### Locating the strain along [100] under uniaxial stress that yields a desired volume per atom for Li4BrCl3 (Cmmm)

Using SIESTA 5.4.2 with vdW-DF2, we search for the strain along [100] under uniaxial stress that brings the volume per atom of Li4BrCl3 (Cmmm) to 18.778 Å³ within 0.010 Å³. Only the settings -3, -2, -1 and 0 % are admissible for the calculations.

The search begins at 0 %, with a result of 18.875 Å³. The value obtained so far is too high. It is known that stretching a crystal usually gives it more volume, so the search moves to −2 % and obtains 18.682 Å³.

Linear estimation from the two latest runs gives about −1.0 %. The nearest available setting is −1 %, which returns 18.775 Å³. No further adjustment is required, as this result meets the tolerance.